Which of the crystals of space group P-3m1 comes closest to the wanted c-axis lattice thermal conductivity at 300 K

The goal is a crystal with a c-axis lattice thermal conductivity at 300 K of 8.9 W/(m K), within 0.3 W/(m K), from among 13 crystals of space group P-3m1. Each candidate is computed separately using PBEsol in VASP 6.6.1. The transverse speed of sound of each candidate is known from earlier calculations and is listed below.

\begin{tabular}{lr}
\hline
candidate & transverse speed of sound (km/s) \\
\hline
Lu2InN3 & 3.19 \\
Ca2MgSe3 & 2.96 \\
CaMg2P2 & 4.29 \\
Ba3HfSn2O9 & 3.60 \\
BaCaLi2Bi2 & 2.11 \\
Ca3Sb2 & 2.10 \\
Li2HfN2 & 4.10 \\
SrMg2Bi2 & 2.00 \\
Mg3P2 & 3.60 \\
CaCd2P2 & 2.75 \\
SrMg2Sb2 & 2.52 \\
Sc2GaN3 & 4.71 \\
MgZn2O3 & 3.71 \\
\hline
\end{tabular}

Earlier results for crystals of space group P-3m1 show that those with a higher transverse speed of sound mostly have a higher c-axis lattice thermal conductivity at 300 K. This guides the choice.

The calculation for Lu2InN3, the first candidate, yields 11.3 W/(m K).

Since the value is too high, the search moves to a lower transverse speed of sound. SrMg2Sb2, with 2.52 km/s, gives 6.1 W/(m K).

A straight line through the two most recent points reaches the target at a transverse speed of sound of roughly 2.88 km/s. The nearest candidate left is Ca2MgSe3, at 2.96 km/s, and its result is 7.2 W/(m K).

The search ends without a match. From the results so far and the rule guiding the search, the wanted crystal should have a transverse speed of sound between 2.96 km/s and 3.19 km/s. None of the untried candidates falls in that interval. The closest result was that of Ca2MgSe3, at 7.2 W/(m K).